The mean nearest-neighbour distance of Al2GaIn3Sb6 (P3m1) as a function of biaxial strain in the (11-20) plane

Goal: a mean nearest-neighbour distance of 2.7042 Å for Al2GaIn3Sb6 (P3m1), within 0.0010 Å, by choice of biaxial strain in the (11-20) plane. The runs are done with PBEsol in GPAW. The calculations can be set up for the following settings and no others: -1.5, -1, -0.5 and 0 %.

The first run, at −0.5 %, gives 2.6976 Å. It is known that stretching a crystal usually moves its atoms apart. The value so far is too low, so the next run uses 0 %, with a result of 2.7045 Å. The value is close enough to the target, so the search ends after two runs. For exactly 2.7042 Å, interpolation between the runs gives a setting of about −0.022 %.